My question here is which of 9 films that contain phosphorus reaches an ionisation energy of 5.46 eV, with a tolerance of 0.04 eV. I answered it by calculating candidates one after another with PBE in PySCF. I did not relax the structures with the method used for the properties but beforehand, with PBEsol.

The following table summarises the band gap of each candidate, taken from calculations carried out earlier.

| candidate | crystal structure | film | band gap (eV) |
|---|---|---|---|
| In3SbP2(010) | Imm2 | 12.9 Å | 0.5 |
| Al6SbAs2P3(100) | C2 | 12.0 Å | 0.9 |
| BaPCl(010) | Cc | 4.7 Å | 1.3 |
| GeSnPCl(11-20) | R3m | 7.8 Å | 0.5 |
| AlIn4AsP4(11-20) | R3m | 8.3 Å | 1.4 |
| BP(10-10) | wurtzite | 5.5 Å | 1.0 |
| AlInP2(11-20) | R3m | 8.0 Å | 1.5 |
| InP(110) | zinc blende | 4.2 Å | 1.8 |
| In3As2P(100) | Imm2 | 6.4 Å | 0.5 |

My choice is guided by earlier results for films that contain phosphorus, in which those with a larger band gap mostly also show a higher ionisation energy.

For In3As2P(100), the first candidate, I obtain 4.92 eV. Too low. The next choice is therefore Al6SbAs2P3(100), with a larger band gap of 0.9 eV. Its result is 5.39 eV. On a linear estimate, the target corresponds to a band gap of about 1.0 eV. Among the candidates not yet tried, BP(10-10) is closest with 1.0 eV. Its result is 5.58 eV. In all, I made three runs in this search. On the evidence of those runs and of the rule by which candidates were chosen, the crystal I was seeking should have a band gap between 0.9 eV and 1.0 eV, but no candidate left untried lies in that interval. The closest value among my results was 5.39 eV, obtained for Al6SbAs2P3(100).